## Determination of the thickness of a film with (0001) faces that yields a target band gap in GeO2 (P3_221)

This section determines the thickness of a film with (0001) faces at which the band gap of GeO2 (P3_221) equals 2.08 eV to within 0.05 eV, using LDA calculations in VASP. Calculations can be carried out only at 5.6, 7.5, 9.4 and 11.3 Å.

At 9.4 Å, the first calculation yields 2.95 eV. As the result is too high and its dependence on the setting is not yet known, a second run follows at 5.6 Å, which yields 2.08 eV. This value meets the target of 2.08 eV within the tolerance, and no further run is needed.